Targeting a given electron affinity within films with (010) faces

Among 12 films with (010) faces, a crystal with an electron affinity of 4.3 eV, within 0.1 eV, was sought. The electron affinity was calculated for one candidate at a time with PBEsol in GPAW. Values of the band gap from earlier calculations are collected below for all candidates.

```
candidate       crystal structure    film  band gap (eV)
AlGaInAs3(010)               Imm2   8.2 Å           0.94
CaF2(010)                    Pnma   3.6 Å           7.65
Cd3HgTe4(010)                  Cm   9.2 Å           1.40
LuTaO4(010)                  P2/c  16.2 Å           4.04
SiO2(010)                      Cc   4.4 Å           5.45
GaCuTeSe(010)                  Cc   8.2 Å           1.01
ZrHfS4(010)                P2_1/c  12.5 Å           0.91
Mg2SnS3(010)                 Immm  11.0 Å           1.68
Ge4TeSeS2(010)                 Cm   7.9 Å           0.73
ZnSiS3(010)                    Cc  22.2 Å           1.69
TiSiO4(010)                  Cmmm   9.5 Å           0.58
ZnCdHgTe3(010)               Imm2   6.7 Å           1.22
```

For films with (010) faces, earlier results indicate that the electron affinity tends to be smaller when the band gap is larger. This was used to select the next candidate.

The first candidate is ZrHfS4(010), with an electron affinity of 5.5 eV. The value lies above the target. LuTaO4(010), whose band gap is larger at 4.04 eV, was calculated next and gives 3.7 eV. The result is too low. The next candidate, ZnSiS3(010), has a smaller band gap (1.69 eV) and gives 4.3 eV. The result matches the target of 4.3 eV within the tolerance, so this is the crystal sought.